Which of the crystals of space group P4mm that contain oxygen has the density we need

My goal was to find, among 12 crystals of space group P4mm that contain oxygen, one whose density comes to 4.6 g/cm³ within 0.1 g/cm³. I ran optB88-vdW calculations in SIESTA for one candidate at a time. I already had the mean atomic mass for all of them:

| candidate | mean atomic mass (u) |
|---|---|
| Ba2TiPbO6 | 62.6 |
| PbTiO3 | 60.6 |
| Ba2TiSnO6 | 53.7 |
| BaCaTi2O6 | 36.9 |
| LuScBr2O2 | 68.6 |
| HfPbO3 | 86.7 |
| Ba2HfTiO6 | 59.7 |
| LuScCl2O2 | 53.8 |
| CdCuSn2O4 | 59.7 |
| LuScI2O2 | 84.3 |
| Ba2ZrTiO6 | 51.0 |
| CaTi2SnO6 | 35.1 |

The choice was guided by earlier results on crystals of space group P4mm that contain oxygen: those with a higher mean atomic mass mostly also have a higher density.

I began with Ba2ZrTiO6 and found a density of 6.0 g/cm³. That was too high. I tried CaTi2SnO6 next, with a mean atomic mass of 35.1 u, which is lower, and found 4.6 g/cm³. That makes this the crystal I was after, matching 4.6 g/cm³ closely enough.